**Target band gap among sheets that contain iodine**

The 14 sheets that contain iodine are searched for a band gap of 2.691 eV, within 0.100 eV, by calculating one candidate at a time with r2SCAN+rVV10 in VASP 6.6.1.

The table lists the mean nearest-neighbour distance of each candidate, as obtained in earlier calculations.

| candidate | form | mean nearest-neighbour distance (Å) |
|---|---|---|
| PbI2 | 2 layers | 3.23 |
| PbIBr | single layer | 3.10 |
| PbIF | 2 layers | 2.82 |
| FeCoPI | 2 layers | 2.23 |
| CdI2 | 4 layers | 3.00 |
| YCI | 2 layers | 2.25 |
| BiTeI | 2 layers | 3.12 |
| MoPI | 4 layers | 2.56 |
| Hf2IBrN2 | single layer | 2.41 |
| GeI2 | single layer | 3.00 |
| ZrIN | 2 layers | 2.46 |
| ZrI2 | 2 layers | 2.94 |
| Mg3ICl5 | single layer | 2.54 |
| TlI | 2 layers | 3.29 |

In earlier results for sheets that contain iodine, the band gap is mostly larger where the mean nearest-neighbour distance is larger. Candidates are chosen accordingly.

For BiTeI, the first candidate, the band gap is 1.445 eV. Too low, hence a larger mean nearest-neighbour distance. TlI, at 3.29 Å, gives 2.707 eV. The result is within the tolerance, and this crystal is the one sought.